## The density of CaCu5 (P6/mmm) as a function of biaxial strain in the (11-20) plane: work so far

The question for CaCu5 (P6/mmm) is at which biaxial strain in the (11-20) plane its density reaches 6.862 g/cm³, within 0.005 g/cm³. We answer it with PBEsol calculations in SIESTA. Only the settings -0.5, 0, +0.5 and +1 % are available for runs.

At 0 %, the starting point, the result is 6.828 g/cm³. Our current value was too low. Physics helps here: stretching a crystal usually lowers its density. That fixes the side of the next setting, -0.5 %, and the run there gave 6.864 g/cm³. This is within the tolerance. The search ends at -0.5 %, with 6.864 g/cm³, after two runs in total.